### The formation energy across crystals that contain tantalum and a match to the target

The question was which of these 16 crystals that contain tantalum reaches a formation energy of -3.5290 eV/atom, give or take 0.1000 eV/atom. I worked through them one by one with r2SCAN in the unnamed plane-wave code. For each candidate, the mean nearest-neighbour distance is known from calculations done before:

```
candidate           mean nearest-neighbour distance (Å)
SrTaNiAs2 (I-4m2)                                  2.67
Ta3SiC2 (P6_3/mmc)                                 2.28
TaWSi2Ge2 (Cm)                                     2.66
LaTaO4 (Pmn2_1)                                    1.96
TaMoCO (P3m1)                                      2.17
ScTaO4 (Pnc2)                                      1.95
TaC (zinc blende)                                  2.08
Ta2W (P-3m1)                                       2.79
Ta3AlNi8 (R3m)                                     2.48
TiTaRe2 (P4mm)                                     2.71
Ta3Nb4VC6N2 (Cm)                                   2.19
TiTaN2 (P4/mmm)                                    2.15
TaMo2C2N (P-3m1)                                   2.17
Ta2NbCN2 (P3m1)                                    2.22
TaSi4Ge4C (Imm2)                                   2.26
TaReMoP3 (P-6)                                     2.46
```

Among crystals that contain tantalum, a larger mean nearest-neighbour distance has mostly gone with a higher formation energy in earlier results. I let that steer which candidate to try.

For Ta3SiC2, my first calculation, I got -0.6146 eV/atom. That was too high. I tried ScTaO4 next, with a mean nearest-neighbour distance of 1.95 Å, which is smaller, and found -3.4697 eV/atom. So this is the crystal I was looking for, and I stopped after two runs.